## Selection of a crystal with a target band gap from crystals that contain caesium

Among 10 crystals that contain caesium, the one with a band gap of 2.72 eV, within 0.20 eV, is sought. The band gap is calculated with r2SCAN+rVV10 in VASP 6.6.1 for one candidate at a time. The crystal structures used here had been relaxed beforehand with r2SCAN.

Known values of the mean atomic mass for the candidates are collected in the table below.

\begin{tabular}{lr}
\hline
candidate & mean atomic mass (u) \\
\hline
Cs2PbCl6 (Fm-3m) & 76 \\
CsAsTe2 (P4/mbm) & 116 \\
Cs2GeCl6 (Fm-3m) & 61 \\
Cs2SiCl3F3 (Fmm2) & 51 \\
Cs3RbPb4Br12 (Pm) & 114 \\
CsLuBr2Cl2 (R3m) & 90 \\
CsNiI3 (P6\_3/mmc) & 114 \\
CsGeI3 (Pnma) & 117 \\
CsN3 (P4/mmm) & 44 \\
CsRbSr2Cl6 (Amm2) & 61 \\
\hline
\end{tabular}

The choice of candidates is guided by earlier results for crystals that contain caesium, in which a higher mean atomic mass mostly goes with a smaller band gap.

A first calculation is made for CsN3, yielding 4.06 eV.

A higher mean atomic mass is sought in the next candidate because the last result lies above the target. This leads to Cs2GeCl6, with 61 u, which gives 2.62 eV.

The target is thereby met within the tolerance, and this crystal is taken as the one looked for.